For TiVW2O8 (Immm), which biaxial strain in the (001) plane gives a maximum atomic spin moment of 1.524 μB, within 0.006 μB? We answer this with calculations in the unnamed code, using r2SCAN. The calculations use structures that had previously been relaxed with PBE. Only the settings -2.4, -1.2, 0, +1.2 and +2.4 % are available for calculation.

We begin at 0 %, which gives 1.507 μB. The value is too low. A single run cannot tell us in which direction to move, so we try +1.2 % next, which gives 1.538 μB. The target of 1.524 μB lies between the results for 0 % and +1.2 %, which are neighbouring settings, yet neither result falls within the tolerance. The closer of the two is +1.2 %, with 1.538 μB. A straight line between the two results reaches the target at about +0.7 %.